A volume per atom of 10.03 Å³, within 0.03 Å³, is targeted for WMoN2 (P-3m1) by varying the biaxial strain in the (0001) plane. All runs were made in VASP 6.6.1 with PBEsol. Only a fixed set of settings can be used for the runs, namely -2, -1, 0, +1 and +2 %.

The initial run was done at 0 % and yields 9.89 Å³. The value so far is too low. Since stretching a crystal usually gives it more volume, the next run uses +2 %, which gives 10.16 Å³.

A linear estimate from the last two runs puts the target at about +1.0 %. The closest setting available, +1 %, was used and gives 10.02 Å³. The target of 10.03 Å³ is thus met within tolerance, and the search stops here.